# Screening crystals of space group C2/c that contain germanium for a target mean nearest-neighbour distance

To find a crystal among 9 crystals of space group C2/c that contain germanium whose mean nearest-neighbour distance equals 2.36 Å within 0.03 Å, we calculated the mean nearest-neighbour distance candidate by candidate using r2SCAN in the unnamed plane-wave code. For all candidates, the mean atomic mass is available in advance and is summarized below.

```
candidate   mean atomic mass (u)
SiGe                          50
SrCoGe2O6                     39
Ga2Co3GeSn                    73
Ga2GeO5                       37
Mn5Ge2                        60
Ge2SnO6                       40
TiSiGe                        50
Sc2GeO5                       30
Ge3TeSe2                      84
```

Earlier results for crystals of space group C2/c that contain germanium link a higher mean atomic mass to a larger mean nearest-neighbour distance in most cases, and this tendency served as a guide in choosing among them. For the first candidate, Ge3TeSe2, we obtain a mean nearest-neighbour distance of 2.77 Å. This is above the target, so we turned to a crystal with a lower mean atomic mass, namely Mn5Ge2 (60 u), which gives 2.57 Å. Going by a linear estimate through the last two results, the target lies at a mean atomic mass near 35 u. Among the remaining crystals, Ga2GeO5 is closest with 37 u, and it gives 1.82 Å. The value falls short of the target, and we therefore selected SiGe, whose mean atomic mass of 50 u is higher. Its calculation gives 2.37 Å. Its value matches the target of 2.36 Å within the tolerance, so this is the crystal that was sought.